We determine the pressure at which Ru (hcp) attains a change in volume per atom of -2.86 % to within 0.10 %, using PET-MAD-S 1.6 in UPET 0.3.1. Runs can be carried out only at 2, 4, 6 and 8 GPa, with no intermediate settings.

At 4 GPa, the initial calculation yields -1.48 %. With the result above the target and only one point available, a run at 6 GPa tests the direction. It returns -2.17 %.

The last two results, joined by a straight line, meet the target at roughly 8.0 GPa. At 8 GPa, the nearest setting, the calculation yields -2.83 %. This lies within the tolerance, and the search ends after three runs.